The question for Si2GeSnO8 (Cmmm) is at which pressure its band gap reaches 2.77 eV, within 0.05 eV. We answer it with PBEsol calculations in GPAW. The available settings are 0, 5, 10, 15 and 20 GPa, and any answer must come from this list.

The search begins at 0 GPa, with a result of 2.49 eV.

The first run already used the setting at the end of the range, and its value came out too low. Only settings on one side remain, so the next run used 5 GPa, which gave 2.74 eV.

This lies close enough to the target value of 2.77 eV, so no further runs are needed.